# AlCo (CsCl type): determination of the pressure required for a specified density

The task is to find the pressure at which the density of AlCo (CsCl type) reaches 6.399 g/cm³, to within 0.010 g/cm³. Calculations with PBE in GPAW are used to answer it. Calculations can only be run at the following settings: 0, 3, 6 and 9 GPa.

The initial run was made at 3 GPa and gave 6.213 g/cm³.
It is known that pressure raises the density. As the present value is too low, the next run uses 6 GPa, which returns 6.308 g/cm³.
A straight line through the last two runs reaches the target at about 8.9 GPa. The nearest available setting is 9 GPa, which gives 6.397 g/cm³.
This meets the target of 6.399 g/cm³ within tolerance. The search is complete after three runs.